The question is which of 9 crystals that contain lithium has an electronic permittivity of 13.8, within 0.3. The electronic permittivity is calculated with PBEsol in VASP, one candidate at a time. Values of the band gap from earlier calculations are available for all candidates and are shown below.

\begin{tabular}{lrr}
\hline
candidate & structure & band gap (eV) \\
\hline
Li4SiPCN3 & Amm2 & 1.397 \\
LiNO3 & R-3c & 3.034 \\
LiAlS2 & P6\_3/mmc & 1.854 \\
Na2LiAlH6 & Fm-3m & 2.493 \\
Rb2LiInCl6 & Fm-3m & 2.911 \\
Cs2LiGaH4F2 & C2/m & 2.313 \\
Li2Be2SbAs & P-6m2 & 0.802 \\
LiMgSb & P6\_3mc & 0.962 \\
LiCSN & P6\_3mc & 4.164 \\
\hline
\end{tabular}

For crystals that contain lithium, earlier calculations indicate that where the band gap is larger, the electronic permittivity is mostly lower. This trend steers the search.

The calculation for LiNO3, the first candidate, yields an electronic permittivity of 2.7. As the result is too low, the search moves to a smaller band gap and takes Li2Be2SbAs (0.802 eV), which comes out at 13.9. The value is close enough to the target of 13.8, so the search ends with this crystal.